Our goal here is a phonon-limited resistivity at 300 K of 8.3 μΩ cm for Pt (fcc), within 0.1 μΩ cm. We vary the pressure and calculate each setting with PBEsol in the unnamed code. The settings we can actually compute are 0, 1.5, 3 and 6 GPa, and that is the full list.

We start at 1.5 GPa and get 8.0 μΩ cm.

We need a higher value but can't tell the direction from one run, so we check 0 GPa. It gives 8.3 μΩ cm.

That is within the tolerance, so we stop here after two runs.